The aim is to find, among 15 crystals of four elements, one with a minimum direct gap of 2.9 eV, within 0.2 eV. We calculate the minimum direct gap for one candidate at a time with PBE0 in VASP. All geometries were relaxed with PBE first, and the values here were calculated on those.

The mean atomic mass is already known for every candidate and is listed below.

```
candidate   structure  mean atomic mass (u)
ZrTi2Pb3O9       Pmm2                    64
BaSrTi2O6          Pm                    42
CdSnPb4Te6      P-3m1                   152
Ti2GePbO6        I4mm                    47
LiNbZnO4       P4_322                    33
RbLaHf2O6      P4/mmm                    68
Ti2SnPb3O9         Cm                    65
Al4Te2SeS          Pm                    59
Mg2ZnCdO4         R3m                    36
Na3PH6O7           R3                    13
Rb3K3Ag2O2       P4mm                    62
AlIn4SbP4          Cm                    73
Ba3CdP2O       P4/mmm                    86
TiSnPb2O6        P4mm                    68
K2TaNbO6          R3m                    45
```

Earlier results for crystals of four elements show that those with a higher mean atomic mass mostly have a smaller minimum direct gap. This helps decide which candidate to try next.

The first candidate is Ti2GePbO6, with a minimum direct gap of 4.7 eV. Since that is too high, we pick Ba3CdP2O, whose mean atomic mass is higher at 86 u. Its result is 2.1 eV. Going by a linear estimate through the last two results, the target needs a mean atomic mass of about 74 u. Next is AlIn4SbP4, closest at 73 u, which gives 1.4 eV. With AlIn4SbP4, the result moved away from the target instead of toward it. The mean atomic mass isn't all that counts, so we go on with the search. Since that is too low, we pick Al4Te2SeS, whose mean atomic mass is lower at 59 u. Its result is 2.9 eV. So this is the crystal we were looking for.